Our goal was a density of 6.10 g/cm³, within 0.01 g/cm³, for K2TaNbO6 (R3m). The question was which biaxial strain in the (0001) plane gave this, and we found out by calculation with LDA in GPAW. We could only run calculations at -2.25, -1.5, -0.75 and 0 %, so we limited the search to these settings.

We started at 0 % and got 6.04 g/cm³. We were too low at this stage. Since stretching a crystal usually lowers its density, we moved to −1.5 %, on the side that should correct this. That run gave 6.16 g/cm³. The last two runs defined a straight line, which met the target at about −0.75 %. We chose −0.75 % as the nearest setting, and it gave 6.10 g/cm³. That was close enough, and the search ended here.